We want to find the biaxial strain in the (001) plane at which Mo4Te3Se2S3 (Pm) has a volume per atom of 20.97 Å³, allowing a tolerance of 0.06 Å³. The calculations use PBE+D3(BJ) in GPAW. The available settings for this search are 0, +1, +2 and +3 %, so the answer has to be taken from these alone.

The first run, at 0 %, gives 20.46 Å³. Because stretching a crystal usually gives it more volume, a result that is too low tells us which side of the range to try next. We therefore choose +1 % and obtain 20.77 Å³. Based on a linear estimate through the last two runs, the target should lie at about +1.6 %. At +2 %, the nearest available setting, the result is 21.09 Å³. The search ends without a setting inside the tolerance. The target of 20.97 Å³ falls between the results for +1 % and +2 %, which are adjacent among the available settings, yet both miss it. +2 % comes closest, with 21.09 Å³. Interpolating linearly between the two gives an estimate of about +1.6 %.